We want to find the pressure at which NaEuZn2 (P4/mmm) has a mean nearest-neighbour distance of 3.135 Å, to within 0.005 Å, using PBE in VASP 6.6.1. Runs are only possible at the following settings: 0, 1, 1.5 and 2 GPa.

Starting from 0 GPa, the result is 3.186 Å.

Our current value is too high. Physics points the way here: pressure usually brings the atoms closer together. Following that, we moved to 1 GPa and obtained 3.135 Å.

This lies within the tolerance of the target, so the search ends here, after two runs.